## Finding the pressure for a target lattice parameter a in NiCl2 (R-3m)

This run series determines the pressure at which the lattice parameter a of NiCl2 (R-3m) reaches 3.3791 Å, within 0.0040 Å. Each run is a PBE+D3(BJ) calculation in VASP. Only the settings 0, 1.5, 3 and 4.5 GPa are available for runs.

The starting setting is 0 GPa. The calculated value there is 3.4486 Å.
The current value is too high. It is known that pressure usually shortens the lattice parameters. The search therefore moves to 3 GPa, which gives 3.3986 Å.
A linear estimate from the last two runs puts the target near 4.2 GPa. The closest setting that can be used is 4.5 GPa. It gives 3.3777 Å.
The target of 3.3791 Å is reached within the tolerance. The search stops after three runs.

All runs from this workflow are collected in the following table. They appear in the order of execution.

| pressure (GPa) | a (Å) |
|---|---|
| 0 | 3.4486 |
| 3 | 3.3986 |
| 4.5 | 3.3777 |